Using PBE in VASP 6.6.1, I look for the share of Si replaced by C at which Si (diamond) reaches a longitudinal speed of sound of 15.2 km/s, within 0.5 km/s. Available settings: 0, 12.5, 62.5, 87.5 and 100 %. Calculations at other settings are not possible.

Starting at 0 %, I get 8.7 km/s. My first run used the setting at one end of the range, and its result came out too low. That leaves only settings on one side, so I ran 62.5 % next, which gives 12.7 km/s.

The last step went the right way but not far enough, so I go on to 87.5 %. It gives 15.2 km/s. The value is close enough to 15.2 km/s, so I end the search after three runs.